Goal: an effective electron mass of 0.463 mₑ for SiS2 (I-42d), within 0.006 mₑ, by varying the pressure. All runs use HSE06 in VASP 6.6.1. Calculations can be run at 0, 1.5, 3 and 6 GPa and at no other settings.

At 0 GPa, the first calculation gives 0.503 mₑ. Result of the first run, at the edge of the range: too high. The search therefore moves to the only side left and runs 3 GPa, obtaining 0.434 mₑ. A straight line through the last two runs reaches the target at about 1.7 GPa. The nearest available setting, 1.5 GPa, gives 0.462 mₑ. The result lies within the tolerance of the target, and the search stops after three runs.